The goal is a density of 7.405 g/cm³ for La2SnPbO6 (R-3), give or take 0.010 g/cm³. The question is what biaxial strain in the (0001) plane gets there. We use PBEsol calculations in VASP to find out. Runs were possible at a fixed set of settings only. These were -1, 0, +1 and +2 %.

A first calculation at 0 % gives 7.316 g/cm³. It is known that stretching a crystal usually lowers its density. With the value too low, the search turns to -1 %. The result there is 7.405 g/cm³. That is within the tolerance, and the search ends.